### Which of the bismuth-doped crystals has the wanted change in volume per atom

This entry searches 8 bismuth-doped crystals for one with a change in volume per atom of 3.79 %, within 0.20 %. Each candidate is calculated in turn with PBEsol in GPAW.

The table below lists the distance to the site's neighbours of each candidate, taken from earlier calculations.

| candidate | crystal structure | defect | mean distance to neighbours (Å) |
|---|---|---|---|
| PbTe | rock salt | Bi-doped, cell of 32 atoms | 3.1864 |
| Zn6TeSeS4 | P3m1 | Bi-doped, cell of 48 atoms | 2.6049 |
| SnPbTeS | R3m | Bi-doped, cell of 28 atoms | 3.0065 |
| Mg2Ti3O8 | P6_3mc | Bi-doped, cell of 26 atoms | 2.1600 |
| SiGe5 | C222_1 | Bi-doped, cell of 24 atoms | 2.7077 |
| Si2GeSn | P-4m2 | Bi-doped, cell of 32 atoms | 2.7103 |
| MgZn2CdS4 | Amm2 | Bi-doped, cell of 32 atoms | 2.7678 |
| Si2Ge3Sn | I-4m2 | Bi-doped, cell of 30 atoms | 2.7115 |

Among bismuth-doped crystals, a larger distance to the site's neighbours has mostly gone with a smaller change in volume per atom in earlier results. That is a useful guide for picking the next candidate.

The first candidate is Bi-doped PbTe, and its change in volume per atom comes out as -0.50 %.

Too low. Moving to a smaller distance to the site's neighbours, the next choice is Bi-doped Zn6TeSeS4 (2.6049 Å), which yields 0.09 %.

That is too low, so the next candidate has a smaller distance to the site's neighbours: Bi-doped Mg2Ti3O8, with 2.1600 Å. It gives 5.92 %.

Here the search comes to an end. Going by the rule that guided it and the results in hand, the crystal being sought would have a distance to the site's neighbours between 2.1600 Å and 2.6049 Å. None of the candidates still untried falls there. For reference, the closest result was 5.92 %, obtained for Bi-doped Mg2Ti3O8.